The aim is to find the pressure at which ScNbO4 (P-4m2) has a minimum direct gap of 2.26 eV within 0.01 eV, using RPBE calculations in VASP 6.6.1. Lattice parameters and atomic positions were fixed at the values from a PBE relaxation. Runs are available only at 0, 5, 10, 15 and 20 GPa.

We begin at 0 GPa and obtain 2.16 eV. A run at one limit of the range gave a value that is too low. The search can only move inward from there. Next comes 5 GPa, with a result of 2.21 eV. A straight line through the last two runs reaches the target at about 10.0 GPa. The nearest available setting, 10 GPa, gives 2.26 eV. The value falls inside the tolerance, and the search ends here.

The following table gives every run in the sequence in which it was carried out.

```
pressure (GPa)  minimum direct gap (eV)
0                                  2.16
5                                  2.21
10                                 2.26
```